At which pressure does the lattice parameter a of Ge2BiSbTe5 (R3m) reach 4.09 Å, within 0.01 Å? We answer this with calculations using rev-vdW-DF2 in Quantum ESPRESSO. We can only run the calculations at the following settings: 0, 1.5, 3 and 6 GPa. Values in between are not available.

At 3 GPa, the first calculation gives 4.17 Å. The current result is too high. We can use what we know, namely that pressure usually shortens the lattice parameters, to pick 6 GPa as the next setting. It gives 4.09 Å. This falls within the tolerance, so the search is finished.